# Screening crystals that contain oxygen by density

Which of these 11 crystals that contain oxygen reaches a density of 2.1 g/cm³, to within 0.3 g/cm³? To find out, we run HSE12s calculations in VASP 6.6.1, one crystal after another. The following table gives the mean atomic mass of each candidate, known before the search starts.

| candidate | mean atomic mass (u) |
|---|---|
| Ca3GeO (Pm-3m) | 41.8 |
| CsNO3 (R3m) | 39.0 |
| SnPbO3 (R3m) | 74.8 |
| ZnCdO2 (P-6m2) | 52.4 |
| Ca3SiO (Pm-3m) | 32.9 |
| KNO3 (R3m) | 20.2 |
| HfPbO3 (R3m) | 86.7 |
| ZnO (P6_3/mmc) | 40.7 |
| Ca6SiGeO2 (Fm-3m) | 37.3 |
| PbZrO3 (R3m) | 69.3 |
| PbTiO3 (R3m) | 60.6 |

In earlier results for crystals that contain oxygen, the density was mostly higher where the mean atomic mass was higher. We use that to pick the next candidate.

First up is HfPbO3. The calculation gives a density of 10.3 g/cm³. We need to come down, so we try Ca3SiO, whose mean atomic mass of 32.9 u is lower. The calculation gives 2.6 g/cm³. Above target. Going to a lower mean atomic mass, we calculate KNO3 (20.2 u) and get 2.1 g/cm³. Since the value is within the tolerance, this is the crystal the search was meant to find.